Choice of the strain along [0001] under uniaxial stress for a given transverse strain of MgSiSbN (P3m1)

At which strain along [0001] under uniaxial stress does the transverse strain of MgSiSbN (P3m1) reach 0.30 %, within 0.03 %? We answer this with PBEsol calculations in VASP 6.6.1. Only the settings -2, -1, +1 and +2 % can be used.

First run: +2 %, giving -0.27 %. The current result is too low. It is known that a crystal that is stretched in one direction usually shrinks across it. This points to +1 %, which gives -0.16 %. Drawing a straight line through the last two results gives about -3.2 %. At -2 %, the nearest setting, the result is 0.29 %. The result meets the target of 0.30 % within the tolerance. The search ends after three runs.